For NbN (WC type), we search for the pressure that yields a lattice parameter c of 2.8311 Å, allowing a deviation of 0.0010 Å. Each trial is a calculation with PET-OMAD-S in UPET. The calculations, however, can only be carried out at 0, 3, 6, 9 and 12 GPa, and at no other settings.

The first run, at 0 GPa, gives 2.8592 Å.

The result up to this point is too high. It is known that pressure usually shortens the lattice parameters, so the setting has to be shifted accordingly, and with 3 GPa the calculation gives 2.8516 Å.

From the last two points, a straight line hits the target at about 11.1 GPa. Running at 12 GPa, as close as the settings allow, yields 2.8306 Å.

The result is close enough to the target value of 2.8311 Å to fall within the tolerance, and the search is complete after three runs.